**Matching a given effective electron mass among crystals of space group P2_1/m**

The aim is to find which of 14 crystals of space group P2_1/m has an effective electron mass of 0.27 mₑ, within 0.02 mₑ. The effective electron mass is calculated for one candidate at a time with PBEsol in the unnamed code. The candidates and their band gaps, taken from earlier calculations, are as follows.

| candidate | band gap (eV) |
|---|---|
| YGa2N3 | 1.163 |
| La2Si2O7 | 4.898 |
| SiGeSnN4 | 1.749 |
| TiSnO3 | 2.024 |
| Lu2Si2O7 | 4.891 |
| Bi4SeS5 | 1.035 |
| SrAgBiSe3 | 0.849 |
| CsAg2ICl2 | 2.197 |
| GeSnO4 | 1.292 |
| GeSn2N4 | 0.533 |
| In3BiS6 | 1.491 |
| YCdBrO2 | 2.338 |
| Th2BrN2Cl | 2.314 |
| Al2AsP | 0.347 |

Among crystals of space group P2_1/m, earlier calculations indicate that those with a larger band gap generally also have a larger effective electron mass, and the selection was made on this basis.

La2Si2O7 is calculated first and gives 0.72 mₑ. Since the result is too high, Lu2Si2O7 is chosen next for its smaller band gap of 4.891 eV. Its calculated value is 0.43 mₑ. To lower the result, a candidate with a smaller band gap is selected: Th2BrN2Cl (2.314 eV), giving 0.64 mₑ. The calculation for Th2BrN2Cl moved the result away from the target, in contradiction to the rule of thumb. The band gap alone does not decide the outcome, and further candidates are calculated. Since the result is too high, SiGeSnN4 is chosen next for its smaller band gap of 1.749 eV. Its calculated value is 0.28 mₑ. As the result lies within the tolerance, the search ended with this crystal.